# Setting the Fermi velocity of Ti2W (I4/mmm): a search over biaxial strain in the (001) plane

Ti2W (I4/mmm): the biaxial strain in the (001) plane is sought at which the Fermi velocity equals 2.80 ×10⁵ m/s within 0.01 ×10⁵ m/s. Runs use PBEsol in VASP. Runs are available only at -1.5, -0.75, 0, +0.75 and +1.5 %.

Run 1 at 0 % yields 2.75 ×10⁵ m/s. Since the value is too low and a single run gives no direction, the next run is at +1.5 %. Result: 2.57 ×10⁵ m/s. From a straight line through the two latest results, the target is expected near -0.42 %. At -0.75 %, the nearest setting available, the result is 2.80 ×10⁵ m/s. The target is 2.80 ×10⁵ m/s, and this result is within tolerance. The search ends after three runs.